Our goal is a crystal with a mean nearest-neighbour distance of 2.41 Å, allowing 0.02 Å either way. There are 14 crystals that contain arsenic to choose from, and each calculation, done with SG4 in VASP, covers one of them. Each candidate's mean atomic mass is known in advance and listed here.

```
candidate              mean atomic mass (u)
Al4GaAs3N2 (I-4m2)                       43
Al4GaAs3P2 (I-4m2)                       46
In2SbAs (Pmm2)                          107
BiAs3Te3 (Cm)                           117
AlGaAsP (R3m)                            51
MgGeSbAs (P-4)                           73
MgGa2SiAs4 (Aem2)                        61
CdPbAs2 (I-42d)                         117
Bi5As3Te6 (Pm)                          145
Al2In3AsP2N2 (Pm)                        56
Bi3As5Te6 (Pm)                          126
MgGeSbAs (I2_12_12_1)                    73
CuAgSi4As6 (Cm)                          61
AlAs (Cmcm)                              51
```

Among crystals that contain arsenic, a higher mean atomic mass has mostly gone with a larger mean nearest-neighbour distance in earlier results, which tells us where to look.

First up is MgGeSbAs (I2_12_12_1), with a result of 2.54 Å. That's above the target. Next is AlAs, whose mean atomic mass is lower at 51 u, and it gives 2.61 Å. So AlAs did not behave as the rule of thumb predicts. The mean atomic mass does not tell the whole story, but we continue the search. Since the result exceeds the target, the next candidate has a lower mean atomic mass. This is Al4GaAs3N2 (43 u), which gives 2.21 Å. A linear estimate from the last two results suggests a mean atomic mass of roughly 47 u. We take Al4GaAs3P2, whose mean atomic mass of 46 u is nearest, and get 2.41 Å. That matches the target of 2.41 Å, so the search ends with this crystal.